This memo describes a search for the biaxial strain in the (100) plane at which Ta2Si (I4/mcm) has a volume per atom of 15.92 Å³, within 0.04 Å³. Each run is a calculation with PET-OMat-S in UPET. Runs are possible at -1.5, 0, +1.5 and +3 % and at no other setting.

At 0 %, the first calculation gives 16.19 Å³. So far the result is too high. It is known that stretching a crystal usually gives it more volume, and this points to -1.5 % as the next setting. That run gives 15.94 Å³. The value falls within the tolerance of the target, which completes the search in two runs.